# Tuning the mean nearest-neighbour distance of GaAlN2 (Pca2_1) by thickness of a film with (100) faces

At which thickness of a film with (100) faces does the mean nearest-neighbour distance of GaAlN2 (Pca2_1) reach 1.847 Å, within 0.003 Å? We answer this with calculations using PBE in VASP 6.6.1. For this question, the set of allowed settings is fixed: 5.5, 8.2, 11 and 13.7 Å.

The first run, at 13.7 Å, gives 1.875 Å. The result of the first run, made at the edge of the range of settings, was above the target. This leaves settings on one side only. Of these, 8.2 Å is run next, with the result 1.848 Å. The value is close enough to the target of 1.847 Å, so no further run is needed.